## On the strain along [001] under uniaxial stress required for a given uniaxial stress of RuO2 (rutile)

I searched for the strain along [001] under uniaxial stress that gives RuO2 (rutile) a uniaxial stress of 2.201 GPa, accepting a deviation of 0.400 GPa. All runs used PBEsol with the unnamed code. The available settings are limited to -1, -0.5, +0.5 and +1 %, so the answer has to be taken from among these.

At -1 %, the calculation gives -4.001 GPa. At this point the result is too low. It is known that more stretching needs more tensile stress, so the search moves to -0.5 %. This gives -2.029 GPa.

A straight line through the last two runs reaches the target at about +0.57 %. The nearest available setting is +0.5 %, which gave 2.099 GPa. With the result inside the tolerance, the search stops at this point.

The table that follows lists each of the runs described above, in the order in which they were carried out.

```
strain (%)  uniaxial stress (GPa)
-1                         -4.001
-0.5                       -2.029
0.5                         2.099
```